The pressure at which CuIrWMo (Pmm2) attains a Fermi velocity of 4.188 ×10⁵ m/s, within 0.010 ×10⁵ m/s, is sought through calculations with LDA in GPAW 26.7.0. The crystal structures were relaxed beforehand with r2SCAN. The computed data cover only the settings 0, 5, 10 and 20 GPa.

At 0 GPa the result is 4.060 ×10⁵ m/s. The next run uses 5 GPa and gives 4.123 ×10⁵ m/s. It lies on the only remaining side, because the first run, at an extreme setting, was too low. A straight line through the last two runs reaches the target at about 10.2 GPa, and the nearest available setting, 10 GPa, gives 4.182 ×10⁵ m/s. This is within the tolerance of the target, and the search ends.